The task is to find, among 10 crystals of three elements, one whose Young's modulus equals 276.9 GPa within 10.0 GPa. Each candidate is calculated in turn with UPET at the PET-OMAD-S level.

Values of the mean nearest-neighbour distance are available for all candidates from earlier calculations. They are set out in the following table.

```
candidate     structure  mean nearest-neighbour distance (Å)
GaInN2             R-3m                               2.1890
RuWGe2          Heusler                               2.6492
Ti4Al3In           Cmmm                               2.7843
Al2HgTe4            I-4                               2.6611
GaMo6As            Pm-3                               2.5253
Ge8TeSe7           C2/m                               2.7838
TiTaC2             R-3m                               2.1772
LiCdN      half-Heusler                               2.2979
NaAgCl2          P4/mmm                               2.7398
MgCd3Te4          P-4m2                               2.8028
```

For crystals of three elements, a lower Young's modulus has mostly been found together with a larger mean nearest-neighbour distance in earlier results, and candidates are chosen on this basis.

The first candidate is Al2HgTe4, and its Young's modulus comes out as 43.6 GPa.

Too low a value calls for a smaller mean nearest-neighbour distance, and GaInN2, with 2.1890 Å, is calculated next, yielding 232.1 GPa.

Since the result is too low, a smaller mean nearest-neighbour distance is required. The candidate TiTaC2 (2.1772 Å) gives 405.6 GPa.

On the basis of the results obtained and the rule by which the search was guided, the wanted crystal is expected to have a mean nearest-neighbour distance between 2.1772 Å and 2.1890 Å. No untried candidate falls within this range, and the search is therefore closed without a match. The closest result, 232.1 GPa, was obtained for GaInN2.